Task: find which of 10 crystals that contain oxygen has a volume per atom of 9.3 Å³, within 0.1 Å³. Volume per atom calculated one candidate at a time with rigid-ion Morse in LAMMPS.

Mean atomic mass of each candidate, already known:

| candidate | mean atomic mass (u) |
|---|---|
| Ti2MnZnO6 (R3) | 31.20 |
| ZnO (P4_2/mnm) | 40.69 |
| TiNi4GeO8 (F-43m) | 34.52 |
| CaZnSn2O6 (R3) | 43.89 |
| Mg2TiGeO6 (R3) | 26.51 |
| Li2TiCoO4 (C2/m) | 23.08 |
| ZrTiO4 (I4_1md) | 33.85 |
| Li4TiO4 (Cmcm) | 15.51 |
| Mg4Zn3O7 (Imm2) | 28.95 |
| CrAl3O6 (R3) | 22.89 |

For crystals that contain oxygen, earlier results give a trend: where the mean atomic mass is higher, the volume per atom is mostly larger. The choice of candidates follows this. First candidate: TiNi4GeO8. Volume per atom: 10.4 Å³. Above target. The next candidate, Mg2TiGeO6, has a lower mean atomic mass of 26.51 u and returns 10.2 Å³. Too high, so the search moves to a lower mean atomic mass. CrAl3O6, with 22.89 u, gives 8.7 Å³. Linear estimate puts the mean atomic mass at about 24.34 u, so Li2TiCoO4 (23.08 u) is next. It gives 9.3 Å³. Accepted as the crystal looked for. Total: four runs.